This workflow searches for the pressure that brings the lattice parameter b of H2C9S2I2N2 (P-1) to 7.3647 Å (tolerance 0.0500 Å). Each run is an rVV10 calculation in the unnamed plane-wave code. The workflow supports runs at the following settings only: 0, 2, 4 and 6 GPa.

Starting at 0 GPa gives a value of 8.1346 Å.

At this point the result is too high. It is known that pressure usually shortens the lattice parameters, so the search moves to 4 GPa, obtaining 7.3972 Å. As this falls within the tolerance, the search is complete after two runs.